Finding the biaxial strain in the (0001) plane that gives B (R-3m) the desired minimum direct gap

This section follows a search for the biaxial strain in the (0001) plane that brings the minimum direct gap of B (R-3m) to 1.24 eV, with a tolerance of 0.03 eV, based on PBEsol runs in GPAW. Runs are available at -3, -2, -1 and 0 % and at no other settings, which means the setting in question can only be one of these.

At -3 %, the first value obtained is 1.06 eV. With the first run placed at an extreme setting and its result too low, the remaining choices all lay on one side of it. The search therefore continued with -1 %, and the result there was 1.47 eV. A straight line through the last two runs reaches the target at about -2.1 %, so the nearest available setting, -2 %, is taken next and gives 1.26 eV. The result is within the tolerance of the target, which concludes the search.